Tuning the mean nearest-neighbour distance of Cd4TeSeS2 (Amm2) through the share of Cd replaced by Hg

Target: a mean nearest-neighbour distance of 2.6066 Å for Cd4TeSeS2 (Amm2), within 0.0010 Å. The share of Cd replaced by Hg is varied in r2SCAN runs with VASP 6.6.1. The only available settings are 0, 25, 50, 75 and 100 %.

The search starts at 50 %, which gives 2.6187 Å. That is too high, and one run does not show which way to go, so a second run follows at 75 %: 2.6197 Å. That step went the wrong way, so the next run is at 25 %: 2.6112 Å. The last step moved toward the target but fell short, so the next run is at 0 %, further on. It gives 2.6072 Å. This meets the target of 2.6066 Å within tolerance, and no further runs are needed.